We now ask which of 12 crystals that contain aluminium has a band gap of 1.43 eV, within 0.10 eV. The band gap is calculated with HSE06 in VASP 6.6.1, one candidate at a time. All structures had first been relaxed with r2SCAN, and the calculations were then done on those structures. Below, the candidates are listed with their mean atomic mass, which we know beforehand.

| candidate | mean atomic mass (u) |
|---|---|
| Sc3AlIn2N6 (C2/m) | 39.6 |
| AlGa5As6 (P3m1) | 68.8 |
| InAlN2 (Pmn2_1) | 42.5 |
| Al2Ga5Bi3As4 (R3m) | 94.9 |
| Al3GaO6 (R3) | 24.7 |
| AlGaIn2Sb2As2 (P-4m2) | 90.0 |
| Al4Ga3InN8 (Cm) | 34.0 |
| Ga3AlAs4 (P3m1) | 67.0 |
| Al3As2P (Cmc2_1) | 43.6 |
| ZnAlAsS (R3m) | 49.8 |
| Sc2AlGaN4 (P3m1) | 30.3 |
| AlIn2Sb3 (I-4m2) | 103.7 |

Among crystals that contain aluminium, a higher mean atomic mass has mostly gone together with a smaller band gap in earlier results. This helps us decide which candidate to try next. The calculation for AlIn2Sb3 comes first and gives 0.91 eV. That lies below the target, so we look for a lower mean atomic mass. The choice is Al2Ga5Bi3As4, whose mean atomic mass is 94.9 u, and the result is 0.00 eV. For Al2Ga5Bi3As4, the value went the wrong way, contrary to the rule of thumb. The mean atomic mass evidently does not decide everything, and the search goes on. Since the value is too low, the next candidate should have a lower mean atomic mass. We take AlGa5As6, with 68.8 u, which gives 1.52 eV. This is close enough to the target, so we have found the crystal in question.